**Se (diamond): setting the pressure by adjusting the volume per atom**

You wanted to know what volume per atom brings the pressure of Se (diamond) to 2.2 GPa, give or take 0.7 GPa. I ran revPBE calculations in VASP to find out. The calculations can only be run at 28.737, 30.043, 32.655, 33.961, 35.268 and 36.574 Å³.

Starting at 30.043 Å³, I obtained 3.5 GPa. Because a smaller volume means a higher pressure, a value that is too high tells you which side of the range to search. I therefore went to 32.655 Å³ and got 0.0 GPa. None of the available settings gets within the tolerance. The target of 2.2 GPa sits between the results for 30.043 Å³ and 32.655 Å³, adjacent settings, and the better of them is 30.043 Å³ with 3.5 GPa. A linear interpolation suggests the target would be reached at about 31.0 Å³.